Calculations with PET-OMat-S+D3(BJ) in UPET search 14 crystals that contain sulfur for a shear modulus of 51 GPa, within 1 GPa, one candidate at a time. The following table reports the formation energy of each candidate as known from earlier calculations.

```
candidate      structure  formation energy (eV/atom)
In4Cu4TeSe3S4         P1                     -0.3966
MnS2                 P-1                     -0.6853
ZrHfSe3S              Cm                     -1.4283
Hf3Se5S             P31m                     -1.4005
Cd8TeSe6S          F-43m                     -0.5313
MnCdS2                Cm                     -0.6772
Sn2Se3S           P2_1/m                     -0.4156
Zn3CdSe2S2          P3m1                     -0.6872
TiSn2Se3S3          P3m1                     -0.6873
Na4SeS5               Cm                     -0.8019
CaMg2S3            P-3m1                     -1.8256
Ca2Mg4Se3S3         P2/m                     -1.6655
Cd6Te4SeS             P3                     -0.4253
Ga4TeSe2S           P2/m                     -0.5104
```

Among crystals that contain sulfur, a higher formation energy mostly goes with a lower shear modulus, as earlier results show. The search uses this to pick candidates.

For the first candidate, Sn2Se3S, the calculation gives 19 GPa.

That is too low, so the next candidate has a lower formation energy: CaMg2S3, at -1.8256 eV/atom. It gives 50 GPa.

This crystal is the one the search looks for, so the search ends.